The question here is what share of Se replaced by Te brings the mean nearest-neighbour distance of GaInSeS (single layer) to 2.57 Å, to within 0.01 Å. Calculations with PET-OMAD-S in UPET answer it. For this check, the available settings are 0, 33.3, 66.7 and 100 %, so the answer has to come from one of those.

At 100 % the result is 2.59 Å. First run: an extreme setting, and the value is too high. There is nothing further out in that direction, so the search moves the other way. 66.7 % gives 2.53 Å. No setting hits the target. 66.7 % and 100 % are neighbours and their results bracket 2.57 Å, yet both fall outside the tolerance. Best of the two is 100 % at 2.59 Å. Interpolating linearly, the target would be reached near 89 %.